Among 11 crystals that contain bismuth, we look for one with a maximum zone-centre phonon frequency without LO shift of 596.7 cm⁻¹ within 20.0 cm⁻¹. The maximum zone-centre phonon frequency without LO shift is calculated for one candidate at a time with MACE-MPA-0 in MACE 0.3.16. Earlier calculations provide the volume per atom for every candidate. The following table collects these values.

| candidate | structure | volume per atom (Å³) |
|---|---|---|
| LuGa2BiO6 | P4/mmm | 11.472 |
| KZr2BiO6 | I-42m | 14.229 |
| NiReBi | half-Heusler | 18.360 |
| Ca2ScBiO6 | P4/mmm | 14.317 |
| LaBiTe3 | Cmcm | 35.099 |
| RbBiO2 | R-3m | 19.303 |
| LaLuBiSb | R3m | 32.492 |
| Sr2MgBiO6 | Fm-3m | 14.375 |
| AlBiTeO2 | I4mm | 18.724 |
| Lu2BiSb | R-3m | 29.004 |
| Al2Ga3Bi2P3 | R3m | 25.492 |

We rely on a trend found in earlier results for crystals that contain bismuth. A larger volume per atom there mostly comes with a lower maximum zone-centre phonon frequency without LO shift. This trend informs which candidate to try.

The first calculation, for LuGa2BiO6, gives 751.8 cm⁻¹. The result is above the target. A larger volume per atom is chosen next: Sr2MgBiO6, with 14.375 Å³, which gives 666.8 cm⁻¹. From a straight line through the last two results, the target lies at a volume per atom of about 16.769 Å³. The next candidate is NiReBi, with 18.360 Å³. Its result is 170.7 cm⁻¹. By the search rule and the results so far, the wanted crystal should have a volume per atom from 14.375 Å³ to 18.360 Å³. Among the untried candidates, none has a volume per atom in this range. The search therefore ends here. The closest result is 666.8 cm⁻¹, obtained for Sr2MgBiO6.